Adjusting biaxial strain in the (001) plane to reach a target band gap in SiGeO4 (Cmmm)

The aim is to find the biaxial strain in the (001) plane at which the band gap of SiGeO4 (Cmmm) reaches 5.186 eV, within 0.020 eV, using G0W0@PBE calculations in VASP. Before these calculations, all structures were relaxed with PBE. We can run the calculations at -0.8, 0, +0.8 and +1.6 %, and at no other settings.

At 0 %, the first result is 5.051 eV.

That is too low, and one run does not show which way to go, so a second run follows at -0.8 %. It gives 5.182 eV. With this result inside the tolerance, no further runs are needed.